### The volume per atom of Cu4AgPt (Pm) as a function of biaxial strain in the (001) plane

Using EAM in LAMMPS 22 Jul 2025, we search for the biaxial strain in the (001) plane that gives Cu4AgPt (Pm) a volume per atom of 13.204 Å³, within 0.020 Å³. The settings available for the runs were -0.5, 0, +0.5 and +1 %, and no others.

Our first run is at 0 %, and it comes out at 13.076 Å³. The value so far is too low. Since stretching a crystal usually gives it more volume, the next setting should lie on the side that corrects this, so we try +0.5 %, which gives 13.161 Å³. That moved in the right direction, though not far enough. The next run is further on, at +1 %, with 13.243 Å³. The settings +0.5 % and +1 % are neighbours, and the target of 13.204 Å³ lies between their results, yet neither result falls within the tolerance. The closer of the two is +1 %, with 13.243 Å³. A straight line between the two results reaches 13.204 Å³ at about +0.76 %.

To keep track of them, the runs are listed here in the same order in which they were done.

\begin{tabular}{lr}
\hline
strain (\%) & volume per atom (Å³) \\
\hline
0 & 13.076 \\
0.5 & 13.161 \\
1 & 13.243 \\
\hline
\end{tabular}